At what thickness of a film with (11-20) faces does the density of states near the Fermi level of RuMo (WC type) reach 1.02 states/eV per atom within 0.02 states/eV per atom? Runs with revPBE in PySCF 2.15.1 settle this. Geometries come from a separate, earlier relaxation with PBEsol. Calculations are available only at 4.1, 6.8, 9.6 and 12.3 Å, so the answer must be chosen from these settings.

The first run, at 6.8 Å, gives 1.15 states/eV per atom. The value is above the target. As a single point gives no direction, the next run is at 12.3 Å, which yields 0.90 states/eV per atom.

The target lies between the results at 6.8 Å and 12.3 Å, so the next run is at 9.6 Å, between them. It gives 1.02 states/eV per atom. This meets the target of 1.02 states/eV per atom within the tolerance, and no further runs are needed.